Search among crystals that contain aluminium for a given minimum direct gap

Target for this search: a minimum direct gap of 1.48 eV, within 0.20 eV, among 13 crystals that contain aluminium. The candidates are calculated one by one with r2SCAN in VASP.

Earlier calculations provide the volume per atom for every candidate, as given in the following table.

| candidate | structure | volume per atom (Å³) |
|---|---|---|
| TiAl2PbO6 | I-42m | 10.089 |
| Mg2Sc3AlO8 | R-3m | 11.361 |
| Sc4AlIn2N7 | I4mm | 11.460 |
| InAlSb2 | R3m | 32.272 |
| CaHfAl2O6 | I-42m | 9.697 |
| Al2CuPSe2 | I-4m2 | 21.202 |
| Al2O3 | R3m | 9.014 |
| Al4SbAs3 | Amm2 | 24.455 |
| AlBAs2 | Cm | 18.233 |
| AlInTl2Se4 | I-42m | 27.794 |
| AlGa2Sb3 | Cm | 29.082 |
| AlHgNO | Pmma | 15.879 |
| BaZrAl2O6 | P4/mmm | 10.463 |

Earlier results for crystals that contain aluminium show that those with a larger volume per atom mostly have a smaller minimum direct gap. This trend guides the choice of candidates here.

For Al2O3, the first candidate, the calculation gave 5.08 eV.

The result exceeds the target. The next candidate is therefore AlInTl2Se4, whose volume per atom is larger at 27.794 Å³. Its result was 1.05 eV.

Drawing a straight line through the previous two results pointed to a volume per atom of about 25.790 Å³. Among those left, Al4SbAs3 (24.455 Å³) was closest. Its result was 1.14 eV.

The straight line through the two latest results met the target at a volume per atom of about 11.841 Å³, and Sc4AlIn2N7, at 11.460 Å³, was the nearest candidate left. It gave 0.62 eV.

For Sc4AlIn2N7, the result moved in the wrong direction. This shows that the volume per atom is not all that matters. The search continues with the remaining candidates. As the value is too low, the search moved to a smaller volume per atom, choosing TiAl2PbO6 (10.089 Å³). The calculation gave 1.46 eV.

The result matches the target of 1.48 eV, so this is the crystal that was looked for. The search took five runs.